### Which of the scandium vacancies has the wanted defect formation energy

The task is to pick from 13 scandium vacancies the one whose defect formation energy is 8.331 eV, to within 0.300 eV. Each candidate in turn is calculated with r2SCAN, using the unnamed code.

The outward shift of the neighbours of every candidate is known from earlier calculations. The table lists them.

<table>
<tr><th>candidate</th><th>crystal structure</th><th>defect</th><th>mean outward shift of neighbours (Å)</th></tr>
<tr><td>ThSc3As4</td><td>Pm-3m</td><td>Sc vacancy, cell of 31 atoms</td><td>0.105</td></tr>
<tr><td>ScPd6Sb</td><td>P4/mmm</td><td>Sc vacancy, cell of 31 atoms</td><td>-0.007</td></tr>
<tr><td>Sc3GeN2</td><td>P6_3/mmc</td><td>Sc vacancy (3-fold site), cell of 35 atoms</td><td>0.212</td></tr>
<tr><td>ScNbB2</td><td>Pmn2_1</td><td>Sc vacancy, cell of 31 atoms</td><td>0.050</td></tr>
<tr><td>Sc3Ga2InN6</td><td>Cm</td><td>Sc vacancy (site 2 of 3), cell of 23 atoms</td><td>0.127</td></tr>
<tr><td>Sc8Se</td><td>P-62m</td><td>Sc vacancy (12-fold site), cell of 26 atoms</td><td>0.084</td></tr>
<tr><td>ScZrAgSe4</td><td>Imma</td><td>Sc vacancy, cell of 27 atoms</td><td>0.045</td></tr>
<tr><td>ScAl3</td><td>Cu3Au type</td><td>Sc vacancy, cell of 31 atoms</td><td>-0.067</td></tr>
<tr><td>Sc8N5</td><td>R-3m</td><td>Sc vacancy (site 3 of 4), cell of 51 atoms</td><td>0.134</td></tr>
<tr><td>ScInN2</td><td>Cm</td><td>Sc vacancy (site 2 of 3), cell of 35 atoms</td><td>0.239</td></tr>
<tr><td>LaSc2S4I</td><td>P4/mmm</td><td>Sc vacancy, cell of 31 atoms</td><td>0.122</td></tr>
<tr><td>Sc2AlGaO6</td><td>R3</td><td>Sc vacancy (site 1 of 2), cell of 39 atoms</td><td>0.140</td></tr>
<tr><td>ScN</td><td>rock salt</td><td>Sc vacancy, cell of 53 atoms</td><td>0.141</td></tr>
</table>

For scandium vacancies, earlier results show that a larger outward shift of the neighbours mostly goes with a higher defect formation energy. This guides the choice.

The first calculation, for the Sc vacancy in ScN, gives a defect formation energy of 10.222 eV. Since the value is too high, the next candidate has a smaller outward shift of the neighbours. That is the Sc vacancy in ThSc3As4, with 0.105 Å. Its result is 3.941 eV. The last two results, joined by a straight line, point to an outward shift of the neighbours of about 0.130 Å. Nearest among the remaining crystals is the Sc vacancy in Sc3Ga2InN6, with 0.127 Å. Its result is 9.115 eV. Assuming a straight line through the last two results, the target lies at an outward shift of the neighbours of about 0.124 Å. We pick the Sc vacancy in LaSc2S4I, whose outward shift of the neighbours of 0.122 Å is closest, and get 8.247 eV. This crystal fits. No further candidate is needed.